### Choosing one of the crystals of space group Amm2 that contain oxygen by its formation energy

In this part I wanted to find out which of 10 crystals of space group Amm2 that contain oxygen has a formation energy of -2.43 eV/atom, within 0.08 eV/atom. I calculated the formation energy for one candidate at a time with r2SCAN in GPAW.

Earlier calculations give the mean nearest-neighbour distance for every candidate. I list them below.

| candidate | mean nearest-neighbour distance (Å) |
|---|---|
| TiSnO3 | 1.916 |
| ScTaPb2O6 | 2.036 |
| Ba2ScTaO6 | 2.151 |
| BaCaHf2O6 | 2.158 |
| CaHf2SnO6 | 2.061 |
| Mn2SeSO8 | 1.655 |
| KNbO3 | 2.051 |
| IrWO5 | 1.883 |
| KYSn2O6 | 2.124 |
| Ba2TiPbO6 | 2.138 |

I chose the next candidate based on earlier results for crystals of space group Amm2 that contain oxygen, where a larger mean nearest-neighbour distance usually comes with a lower formation energy.

I began the search with Mn2SeSO8 and obtained -1.41 eV/atom. To bring the result down, I went to IrWO5, which has a larger mean nearest-neighbour distance (1.883 Å). Its result was -1.51 eV/atom. Because the result was too high, I looked for a larger mean nearest-neighbour distance and chose CaHf2SnO6 at 2.061 Å. I got -3.09 eV/atom. A linear estimate from the last two results pointed to a mean nearest-neighbour distance of about 1.987 Å. I picked ScTaPb2O6, with 2.036 Å, as the closest remaining crystal and obtained -2.58 eV/atom. Since the result was below the target, I moved to a smaller mean nearest-neighbour distance and tried TiSnO3 (1.916 Å), which gave -2.43 eV/atom. That meets the target of -2.43 eV/atom within the tolerance, so this is the crystal I wanted, found after five runs.